At which strain along [001] under uniaxial stress does the density of Al2In4SbP5 (Pm) reach 4.49 g/cm³, within 0.01 g/cm³? PBEsol calculations in VASP answer this. Only -4.5, -3, -1.5 and 0 % are available as settings for the runs.

We start at 0 % and obtain 4.39 g/cm³. We know that stretching a crystal usually lowers its density. With the current value too low, this points to −1.5 %, which yields 4.42 g/cm³. The last two runs, joined by a straight line, reach the target near −5.0 %. The run at −4.5 %, the nearest setting, returns 4.49 g/cm³. With this run the target 4.49 g/cm³ is met within the tolerance. The search is complete after three runs.